The question was at which strain along [110] under uniaxial stress the uniaxial stress of TiCoSb (half-Heusler) would reach 2.71 GPa, within 0.50 GPa, and we answered it with LAK calculations in VASP. Only the settings -2.4, -1.2, +1.2 and +2.4 % are admissible for the calculations.

To begin with we ran at -2.4 %, and the result was -5.08 GPa. Since more stretching needs more tensile stress, and our value was too low, we went to -1.2 % next. It came out at -2.50 GPa.

From the last two runs, a linear estimate gave about +1.2 %. We could not run exactly there, so we took +1.2 % and got 2.44 GPa. That fell inside the tolerance, and we were done after three runs.